### Setting the in-plane stress of Si5GeSnC5 (R3) through the biaxial strain in the (0001) plane

Using MS2 in VASP 6.6.1, I looked for the biaxial strain in the (0001) plane that brings the in-plane stress of Si5GeSnC5 (R3) to 9.41 GPa, to within 1.00 GPa. Keep in mind that we can run it at -2, -1, +1 and +2 %, and at no other setting.

The first run, at -2 %, gave -10.30 GPa. Up to now the value is too low. It is known that more stretching needs more tensile stress. Following that, the search moves on to -1 %, where the result is -5.00 GPa. The linear estimate from the two latest runs is about +1.7 %. At +2 %, the nearest setting available, the result was 8.82 GPa. That meets the target within the tolerance, so there was no need to go further. In all, the search used three runs.